Finding the biaxial strain in the (0001) plane that gives Li2HCl (R-3m) a chosen minimum direct gap

We seek the biaxial strain in the (0001) plane at which Li2HCl (R-3m) has a minimum direct gap of 3.873 eV, to within 0.006 eV, and we use WC in SIESTA to find it. Our calculations admit no settings other than 0, +1, +2 and +3 %.

At 0 %, the starting point, the calculation yields 3.950 eV.

An extreme setting starts the search, and its result exceeds the target. This leaves candidates on one side only. Among them, +2 % comes next and gives 3.874 eV. Here the result reaches the target of 3.873 eV within the tolerance, and the search ends.